Na3SI (Pm-3m): finding the right share of Na replaced by Hg for a target mean nearest-neighbour distance

Here's the question. At what share of Na replaced by Hg does the mean nearest-neighbour distance of Na3SI (Pm-3m) reach 2.871 Å, within 0.001 Å? We answer it with r2SCAN calculations in the unnamed code. Runs are possible at 0, 33.3, 66.7 and 100 %. That's the full list.

At 100 %, the result is 2.882 Å. That's our starting point.

Too high at the extreme setting. So we can drop that end and look only the other way. 33.3 % is next. The result is 2.867 Å.

Draw a straight line through the last two runs. It hits the target at about 51 %. The nearest setting we can use is 66.7 %. There we get 2.871 Å.

This one is within the tolerance. So we are finished. It took three runs.